The task is to identify which of 13 crystals of space group P-62m has a density of 9.042 g/cm³, within 0.300 g/cm³. The density is calculated for one candidate at a time with LDA in CP2K 2026.2. For all candidates, the mean atomic mass is available in advance, as given in the following table.

```
candidate    mean atomic mass (u)
GaAg2                        95.2
YGaTl                       121.0
CaAgAs                       74.3
Al2GaB3P3N3                  24.3
Ni6BAs2                      57.0
Sc6NiTe2                     64.8
YGaSn                        92.4
InBN2                        38.4
Ni6BC2                       43.0
Sc6FeTe2                     64.5
CaAgP                        59.6
Mg5In                        39.4
B6PN5                        13.8
```

Previous results for crystals of space group P-62m suggest that a higher mean atomic mass is mostly accompanied by a higher density. The next candidate is chosen on this basis. Starting with InBN2, the calculation yields a density of 5.346 g/cm³. To raise the result, the next crystal has a higher mean atomic mass: CaAgAs, at 74.3 u. Its calculation gives 6.163 g/cm³. With the result too low, a candidate with a higher mean atomic mass is selected, namely YGaTl at 121.0 u. It yields 9.060 g/cm³. The crystal sought has thus been found after three runs.